Which of 10 crystals that contain titanium has a density of states near the Fermi level of 0.15 states/eV per atom, within 0.03 states/eV per atom? We calculate the density of states near the Fermi level for one candidate at a time, with PBE in CP2K 2026.2. Here is the mean nearest-neighbour distance of each candidate, as found in earlier calculations.

```
candidate	mean nearest-neighbour distance (Å)
TiAgIrMo (Pmm2)	2.77
ZrHfTiN3 (P3m1)	2.21
Ti2Si3Ge (Amm2)	2.67
TiIrSi2 (Pmc2_1)	2.40
ScTiInC (P-6m2)	2.42
TiC (P6_3/mmc)	2.09
Ti3VSi4 (Pm)	2.47
TiAl3N4 (Pm)	1.91
Ti2NbPt (Heusler)	2.76
TiTaN2 (Imm2)	2.17
```

In earlier results for crystals that contain titanium, the density of states near the Fermi level mostly rises with the mean nearest-neighbour distance, so a larger mean nearest-neighbour distance points to a higher density of states near the Fermi level. This guides our choice.

First comes Ti3VSi4: 0.55 states/eV per atom.

To come down, we choose TiC, whose mean nearest-neighbour distance is smaller, at 2.09 Å. Its result is 0.13 states/eV per atom.

So this is the crystal we wanted, found after two runs.